## Finding the share of Al replaced by Ga that gives Al3InO6 (R3) a chosen band gap

For Al3InO6 (R3), we need the share of Al replaced by Ga at which its band gap comes to 2.7 eV within 0.1 eV. We find it with SCAN runs in VASP 6.6.1. Structural relaxation was done separately, with PBEsol. The available settings are 0, 33.3, 66.7 and 100 %, and runs are limited to these.

Starting at 0 %, the calculation yields 4.4 eV. Because the first run already sat at one end of the range and came out too high, the search can only move to one side. With 66.7 %, the result is 3.3 eV. Going further in the same direction, 100 % returns 2.7 eV. Since this falls within the tolerance, no further run is needed.

All runs, in the sequence in which they were carried out, are collected here.

| share replaced (%) | band gap (eV) |
|---|---|
| 0 | 4.4 |
| 66.7 | 3.3 |
| 100 | 2.7 |